At what biaxial strain in the (100) plane does the density of ZrHf2Nb2N5 (I4mm) reach 10.13 g/cm³, to within 0.02 g/cm³? This is answered with a series of PET-MAD-S 1.6 calculations in UPET. No intermediate settings are available, as runs are limited to -0.8, 0, +0.8 and +1.6 %.

We start at 0 %, which gives 10.23 g/cm³. At this point the result is too high. It is known that stretching a crystal usually lowers its density, so the search moves to +1.6 %, obtaining 10.03 g/cm³.

A straight line through the last two runs reaches the target at about +0.80 %. The nearest available setting is +0.8 %, which gives 10.13 g/cm³. With this value inside the tolerance, the workflow finishes.